This section locates the strain along [010] under uniaxial stress at which the calculated density of W2Mo (Fmmm) equals 16.491 g/cm³, within 0.008 g/cm³. All runs use PBEsol in VASP. The accessible settings are restricted to -0.75, 0, +0.75 and +1.5 %.

Starting from +1.5 %, the calculation gives 16.336 g/cm³. The value obtained so far is too low. It is known that stretching a crystal usually lowers its density, so the search moves to +0.75 % and obtains 16.389 g/cm³. The last two results, joined by a straight line, meet the target at roughly -0.69 %. At -0.75 %, the nearest setting, the calculation yields 16.491 g/cm³. The search is complete after three runs, since this value matches the target within the tolerance.